There are 11 crystals that contain hafnium to choose from. We want one with a band gap of 3.251 eV, give or take 0.100 eV. We calculate one candidate at a time with PBEsol in VASP 6.6.1. We already know the mean atomic mass for all candidates. The table shows these values.

```
candidate      structure  mean atomic mass (u)
Zr3HfSe8              Pm                 90.33
ZrHf2Pb3O9            Cm                 80.92
ZrHfTa2Si2          Fmm2                114.63
ScHf2TaO8            I-4                 59.24
HfSi3O8             Cmmm                 32.56
ZrHfCo2Ni2Si4       C222                 61.73
Hf2TiWO8            Pmmm                 59.72
HfTiGe2O8             Pm                 41.63
HfTiC2              Cmmm                 62.59
HfCd2SiO6             Cm                 52.74
HfNbCl6            Fm-3m                 60.51
```

Earlier results for crystals that contain hafnium show a trend. Those with a higher mean atomic mass mostly have a smaller band gap. I used this to choose the next candidate.

We start with HfNbCl6. The result is 0.000 eV. Since the result is too low, we look for a lower mean atomic mass. HfSi3O8 has 32.56 u. Its result is 3.275 eV. That matches the target of 3.251 eV within the tolerance. The search ends with this crystal.